At which pressure does the minimum direct gap of Al3In2As3P2 (R3m) reach 1.302 eV within 0.020 eV? Determined by calculations with PBEsol+D3 in SIESTA. Of all settings, only 0, 2, 4 and 8 GPa can be used for runs.

Run 1 at 4 GPa: 1.193 eV. The value is too low, and the direction is not yet known. A second run at 0 GPa gives 0.971 eV. That step moved away from the target. At 8 GPa, on the other side, the result is 1.296 eV. The search is complete after three runs, as this result lies within tolerance.

Runs in chronological order:

| pressure (GPa) | minimum direct gap (eV) |
|---|---|
| 4 | 1.193 |
| 0 | 0.971 |
| 8 | 1.296 |